## Selecting from crystals that contain yttrium by effective electron mass

Among 14 crystals that contain yttrium, we seek one whose effective electron mass is 0.574 mₑ, to within 0.020 mₑ. Runs in VASP with AM05 give the effective electron mass candidate by candidate. The geometries are those relaxed beforehand with PBE.

The minimum direct gap of each candidate is known from earlier calculations and appears below.

| candidate | structure | minimum direct gap (eV) |
|---|---|---|
| LuYSc2O6 | P4/mmm | 2.45 |
| Y3In2N5 | R-3m | 1.67 |
| YScAl2O6 | Imm2 | 3.79 |
| LaYAl2O6 | Imm2 | 4.12 |
| LuYAl2O6 | Imm2 | 4.45 |
| LuYAl2O6 | P-3m1 | 3.82 |
| YScInN3 | P3m1 | 1.99 |
| YSc6InN8 | C2/m | 0.35 |
| LiYTeSe | P3m1 | 1.83 |
| YGa4N5 | Immm | 0.52 |
| LuYAl2O6 | P4/mmm | 3.54 |
| La2YAl3O9 | Cmmm | 3.42 |
| Cs2YAgF6 | Fm-3m | 3.58 |
| YAl4N5 | Immm | 1.77 |

The choice follows a trend seen in earlier results for crystals that contain yttrium. Those with a larger minimum direct gap mostly have a larger effective electron mass.

The first candidate is YAl4N5, with an effective electron mass of 0.443 mₑ. The result stays under the target. The next candidate, LuYSc2O6, has a larger minimum direct gap (2.45 eV) and gives 0.538 mₑ. Since the value is too low, we choose LuYAl2O6 (P4/mmm), whose minimum direct gap is larger at 3.54 eV. Its result is 0.459 mₑ. For LuYAl2O6 (P4/mmm), the value moves the wrong way. The minimum direct gap alone does not settle the outcome. Since the value is too low, we choose LaYAl2O6, whose minimum direct gap is larger at 4.12 eV. Its result is 0.819 mₑ. The last two results, joined by a straight line, call for a minimum direct gap near 3.73 eV. Among the candidates left, YScAl2O6 at 3.79 eV comes nearest and gives 1.451 mₑ. Against the rule of thumb, YScAl2O6 lands further from the target. The minimum direct gap is clearly not the only factor. Since the value is too high, we choose Cs2YAgF6, whose minimum direct gap is smaller at 3.58 eV. Its result is 0.563 mₑ. This is the crystal sought. The search takes six runs in all.